### The volume per atom across crystals that contain selenium: finding a match

In this exercise we look among 8 crystals that contain selenium for one with a volume per atom of 24.99 Å³, within 0.20 Å³. The volume per atom is calculated for one candidate at a time with PBE in VASP 6.6.1.

The following table shows the known mean atomic mass of all candidates.

```
candidate          mean atomic mass (u)
Be3Te2Se (Imm2)                    60.2
Ti2SeS (P-6m2)                     51.7
ZnSe7 (P-6m2)                      77.3
ZnBe2Se3 (P6_3mc)                  53.4
CaPtSe2 (P6_3mc)                   98.3
Ti2Te2Se (P4/mmm)                  86.0
Sb2Se5 (P6/mmm)                    91.2
Zn3SeS2 (I-4m2)                    56.5
```

For crystals that contain selenium, earlier results suggest that a higher mean atomic mass mostly goes with a larger volume per atom. This trend helps us decide which candidate to try next.

1. The first candidate is Be3Te2Se, and the calculation gives 20.85 Å³.
2. That falls short of the target, so we move to ZnSe7, which has a higher mean atomic mass of 77.3 u. The calculation gives 21.79 Å³.
3. Because the value is below the target, we look for a higher mean atomic mass and take Sb2Se5 (91.2 u). Its result is 48.48 Å³.
4. The result lies above the target. Following the rule of thumb, we pick a crystal whose mean atomic mass is lower, namely Ti2Te2Se (86.0 u), and obtain 25.12 Å³.

The search among the crystals is complete, since this one meets the target of 24.99 Å³.